Control of lattice parameter c in TiSnC2 (R-3m) by pressure

The aim is to find the pressure that brings the lattice parameter c of TiSnC2 (R-3m) to 15.56 Å with a tolerance of 0.01 Å. Calculations are carried out at the PBEsol level in Quantum ESPRESSO 7.5. The search is restricted to the discrete settings 0, 1.5, 3 and 6 GPa.

An initial run at 3 GPa yields 15.48 Å.
The present value is too low. Because pressure usually shortens the lattice parameters, the appropriate next setting is 0 GPa, and this yields 15.56 Å.
Agreement with 15.56 Å is thus achieved within the tolerance, concluding the search after two runs.